In this protocol the pressure is varied until the lattice parameter a of ReMo3Te4S4 (Pm), calculated with rev-vdW-DF2 in VASP, matches 5.957 Å within 0.001 Å. Runs are available at 0, 0.5, 1 and 2 GPa and at no other setting.

The first run, at 0 GPa, gives 5.964 Å.
As the current result is too high and pressure usually shortens the lattice parameters, the search continues on the side this indicates, with 0.5 GPa. That run gives 5.957 Å.
With this value inside the tolerance, the search is complete after two runs.